### Screening crystals of four elements for a target band gap

Which of 14 crystals of four elements has a band gap of 5.0 eV, to within 0.2 eV? The band gap is calculated with r2SCAN0 in the unnamed plane-wave code, one candidate at a time. The crystal structures had been relaxed beforehand with PBE.

The mean atomic mass of each candidate is already known and is given in the table below.

```
candidate           mean atomic mass (u)
ZnPbTeSe (R3m)                       120
NaTi2BiO6 (R3)                        42
BaCuAgO2 (C2/c)                       68
In4SbAsP2 (R3m)                       90
Ce2SiSnO8 (I-4m2)                     46
BaSrTi2O6 (Amm2)                      42
FeCuC2O6 (R-3)                        24
Pb4TeSeS2 (R3m)                      137
Ba2ZrTiO6 (Fm-3m)                     51
Ga4SbAsP2 (R3m)                       67
AlInSbP (R3m)                         74
ZrTiPb2O6 (Amm2)                      65
Ga2P3H3O9 (P6_3/m)                    22
ZrSiN2O (P2_1)                        33
```

Previous results for crystals of four elements suggest that a higher mean atomic mass generally accompanies a smaller band gap. The choice of candidate is guided by this. Take BaCuAgO2 first. Its calculated band gap is 4.0 eV. To bring the value up, we move to Ba2ZrTiO6, whose mean atomic mass of 51 u is lower. Its result is 4.9 eV. So this is the crystal we were seeking, and no further candidates need be examined.